Task: among 8 crystals of the CdI2 type that contain iridium, find one with a density of states near the Fermi level of 1.058 states/eV per atom, within 0.020 states/eV per atom. Each candidate is calculated in turn with PBE in VASP. The volume per atom of every candidate is known from earlier calculations. Here they are.

| candidate | volume per atom (Å³) |
|---|---|
| Ir2Ru | 14.27 |
| Co2Ir | 12.44 |
| RhIr2 | 14.35 |
| IrRu2 | 14.04 |
| CoIr2 | 13.47 |
| NiIr2 | 13.47 |
| IrTe2 | 25.36 |
| Rh2Ir | 14.19 |

The rule for crystals of the CdI2 type that contain iridium is simple. A larger volume per atom mostly comes with a lower density of states near the Fermi level. So volume per atom guides the search. The calculation for Rh2Ir comes first. It gives a density of states near the Fermi level of 1.234 states/eV per atom. This is too high, so we need a larger volume per atom. RhIr2 has 14.35 Å³. Its result is 1.054 states/eV per atom. The result meets 1.058 states/eV per atom. This is the crystal we sought, found after two runs.